**Searching films that contain titanium for a given density of states near the Fermi level**

This search looks for a crystal with a density of states near the Fermi level of 0.92 states/eV per atom, within 0.02 states/eV per atom, among 10 films that contain titanium. The density of states near the Fermi level is calculated with PBE in VASP, one candidate at a time. Each candidate has a mean nearest-neighbour distance from earlier calculations. These values are collected in the following table.

| candidate | crystal structure | film | mean nearest-neighbour distance (Å) |
|---|---|---|---|
| Ti4Ag(10-10) | – | 13 Å, Ag at the surface | 2.8402 |
| TiTaSi2(010) | – | 8 Å, Ta at the surface | 2.6340 |
| HfTiN2(100) | P4/nmm | 6.3 Å | 2.0761 |
| Ti2Mo2CN(100) | Imm2 | 6.3 Å | 2.0244 |
| Ti4NbN5(100) | I4/m | 13.5 Å | 2.0541 |
| TiSi(010) | – | 8 Å, Ti at the surface | 2.6330 |
| ZrTiTa2Si4(100) | – | 7 Å, Zr at the surface | 2.6067 |
| ZrTi2N3(010) | Immm | 6.6 Å | 2.1079 |
| HfTiSi2(010) | P2_1/m | 7.4 Å | 2.5019 |
| Ti3CN2(10-10) | P-3m1 | 5.2 Å | 1.9355 |

Earlier results for films that contain titanium show that those with a larger mean nearest-neighbour distance mostly have a higher density of states near the Fermi level. This guides the choice of candidates.

Candidate one is ZrTi2N3(010). It yields 0.43 states/eV per atom.

The target is higher than this result. The next choice is Ti4Ag(10-10), whose mean nearest-neighbour distance is larger, at 2.8402 Å. It gives 1.03 states/eV per atom.

From the two latest results, a linear estimate puts the target at a mean nearest-neighbour distance of 2.7059 Å. The next candidate is TiTaSi2(010), whose mean nearest-neighbour distance is 2.6340 Å. The calculation gives 0.66 states/eV per atom.

Search outcome: no match. The wanted crystal should have a mean nearest-neighbour distance between 2.6340 Å and 2.8402 Å, according to the results and the rule that guided the search. The remaining candidates all lie outside this range. Of the crystals computed, Ti4Ag(10-10) came closest, with 1.03 states/eV per atom.